The task is to find the share of P replaced by As at which the band gap of PH4F (P6_3mc) reaches 5.390 eV, within 0.020 eV. We answer this with LDA calculations in SIESTA. The geometries come from an earlier relaxation with PBE+D3(BJ). Runs can only be done at the following settings: 0, 25, 50, 75 and 100 %.

Starting at 25 %, we obtain 5.630 eV.

Since the value is too high and one run gives no direction, we try 50 % next, which gives 5.528 eV.

A linear estimate from the last two runs points to about 84 %. We take 75 %, the closest available setting, and get 5.458 eV.

Drawing a straight line through the last two results, the target lies near 99 %. The nearest available setting, 100 %, gives 5.397 eV.

This value is close enough to the target, and we stop after four runs.